Tuning the lattice parameter a of HgSe (zinc blende) by pressure

The question is: what pressure brings the lattice parameter a of HgSe (zinc blende) to 5.94 Å, to within 0.01 Å? The calculations use MACE-MPA-0+D3(BJ) in MACE 0.3.16. Only the following settings can be used in a run: 0, 2, 4, 6 and 8 GPa.

At 0 GPa, the first run gives 6.20 Å. At this point the result is too high. It is known that pressure usually shortens the lattice parameters. Applying this, the next setting is 2 GPa, and the run gives 6.11 Å.

A linear estimate from the last two runs puts the target near 5.8 GPa. We use the closest available setting, 6 GPa. It gives 5.99 Å. A straight line through the last two runs reaches the target at about 7.7 GPa. The nearest available setting is 8 GPa, and it gives 5.94 Å. The result meets the target of 5.94 Å within the tolerance. The search stops here.